This brief searches 16 crystals that contain lead for one whose effective electron mass is 0.13 mₑ, to within 0.02 mₑ. Each candidate is calculated in turn with PBEsol, using FLEUR. These calculations start from structures that had already been relaxed with PBE. For each candidate, the minimum direct gap is already available from earlier calculations.

```
candidate         structure  minimum direct gap (eV)
CsPbI2Cl               Pmmm                     2.35
BaPbF4                 R-3m                     4.84
MgPb2Br6              P-3m1                     2.79
HfPbO3     cubic perovskite                     2.36
MgPbSeS                 R3m                     1.05
PbTe              rock salt                     0.76
Zn4PbS5               I-4m2                     1.64
Si9Pb                   I-4                     0.95
GePbCl4                R-3m                     3.02
PbClF              P6_3/mmc                     3.52
PbZrO3     cubic perovskite                     2.34
Ca2PbF6               P-3m1                     4.93
Ca2PbCl6              P-3m1                     4.05
Ba2ZrPbO6             Fm-3m                     1.95
Cs2SnPbI6              P4/m                     0.99
Ca2PbBr6              P-3m1                     3.31
```

For crystals that contain lead, earlier results suggest that the minimum direct gap and the effective electron mass tend to rise together. Candidates with a larger minimum direct gap are therefore expected to have a larger effective electron mass.

Calculating PbClF first gives an effective electron mass of 0.59 mₑ. To bring the value down, the search moves to a smaller minimum direct gap. With 0.95 eV, Si9Pb is chosen, and it gives 0.26 mₑ. Too high. A smaller minimum direct gap should help, so PbTe (0.76 eV) comes next and yields 0.13 mₑ. With this result, the search has found its crystal after three runs.